The question is which thickness of a film with (11-20) faces gives Na4HgP2 (R-3m) an ionisation energy of 3.545 eV, to within 0.002 eV. I answered it with PBEsol calculations in GPAW 26.7.0. Runs are only available at 5, 7.5, 9.9 and 12.4 Å.

The first run, at 9.9 Å, gives 3.539 eV. Too low, but one run can't show which way to move. A second run at 7.5 Å: 3.512 eV. The step went the wrong way. At 12.4 Å, on the other side, I get 3.545 eV. That is close enough, so the search stops after three runs.